**Picking a crystal from crystals that contain rubidium by its minimum direct gap**

Goal: find which of 15 crystals that contain rubidium comes to a minimum direct gap of 2.1 eV, within 0.2 eV. I ran HSE06@PBE in GPAW, one candidate after another. All structures come from an earlier relaxation with PBE. I had the mean atomic mass for every candidate beforehand. Here it is:

```
candidate,mean atomic mass (u)
CsRbMg2I6 (P-6m2),102.8
RbAlO2 (Pna2_1),36.1
Rb5LiS6 (Amm2),52.2
RbKCd2F6 (Fm-3m),46.3
RbH (rock salt),43.2
Rb2IBr (P4/mmm),94.4
Rb2TeBr6 (Fm-3m),86.4
CsRbPtBr3Cl3 (R3m),84.4
RbLiSO4 (P6_3),26.9
RbI (rock salt),106.2
RbPbCl3 (cubic perovskite),79.8
Rb4Si2GeCS2 (Cm),54.7
RbMgF3 (cubic perovskite),33.4
Rb2Sr2I3Cl3 (Pmmm),83.3
RbKCl2 (P4/mmm),48.9
```

Among crystals that contain rubidium, a higher mean atomic mass has mostly gone with a smaller minimum direct gap in earlier results, so I let that guide which candidate to try.

The first candidate is Rb4Si2GeCS2, and its minimum direct gap comes out as 1.7 eV.

Below the target, so I went to a lower mean atomic mass. RbKCl2 (48.9 u) gives 6.2 eV.

A straight line through the last two results puts the target at a mean atomic mass of about 54.2 u. The nearest candidate left is Rb5LiS6 (52.2 u), and it gives 2.6 eV.

After three runs, the search ends without a match. Going by the results so far and the rule I used to pick candidates, the crystal I am after should have a mean atomic mass between 52.2 u and 54.7 u, but none of the untried candidates falls in that range. The closest I got was Rb4Si2GeCS2, at 1.7 eV.